Among 10 crystals of three elements, which one has a density of 6.66 g/cm³ to within 0.30 g/cm³? I find out by calculating candidates one by one with PBE, in Quantum ESPRESSO 7.5. Each candidate's mean atomic mass is given below. These values are known before the search starts.

| candidate | structure | mean atomic mass (u) |
|---|---|---|
| ZnCuO2 | R3m | 40 |
| TaVN2 | P-6 | 65 |
| LuTaO4 | C2/c | 70 |
| IrRuSi2 | P4/mmm | 87 |
| AlNiCu | P3m1 | 50 |
| Nb2MoN3 | P-62m | 54 |
| BaBiO3 | C2/m | 79 |
| Mg3SiO5 | R3m | 20 |
| Al4As3P | Cm | 45 |
| LiAlO2 | I4_1/amd | 16 |

Among crystals of three elements, a higher mean atomic mass has mostly gone with a higher density in earlier results. I let this guide which candidate to try. For LuTaO4, the first candidate, the result is 9.81 g/cm³. That is too high, so I turn to a crystal with a lower mean atomic mass: Al4As3P, whose mean atomic mass is 45 u. It gives 3.30 g/cm³. On a straight line through the last two results the target lies at a mean atomic mass of about 58 u, so I go to Nb2MoN3, which comes nearest among the rest at 54 u. It yields 8.53 g/cm³. The linear estimate through the last two points is a mean atomic mass of 51 u. The nearest candidate still open is AlNiCu, with 50 u. The result is 6.60 g/cm³. The search is complete after four runs, since this is the crystal sought.